At which share of N replaced by B does the lattice parameter c of TaNbN2 (Imm2) come to 5.17 Å, within 0.01 Å? The search answers this with PBE calculations in the unnamed code. Calculations are available only at 0, 5, 12.5 and 25 %.

The starting point is 0 %. There the value is 5.12 Å.

The first run used an extreme setting. Its value was too low. Only settings on one side remain. The next run uses 12.5 %. It gives 5.17 Å. The result matches the target of 5.17 Å within the tolerance. No further run is needed.